La2GeBr2 (single layer): the biaxial strain in its plane that gives a chosen minimum direct gap

The minimum direct gap of La2GeBr2 (single layer) should reach 0.50 eV within 0.01 eV. The biaxial strain in its plane is varied to find the point. Method: TPSS, program: VASP. Calculations can be done for 0, +0.8, +1.6 and +2.4 % and for no other settings.

Run 1, at 0 %: 0.44 eV.

An extreme setting was used for the first run. The value it gave was too low. The search can only move one way from there. +0.8 % came next. It gave 0.50 eV. This is within the tolerance. The search ends here.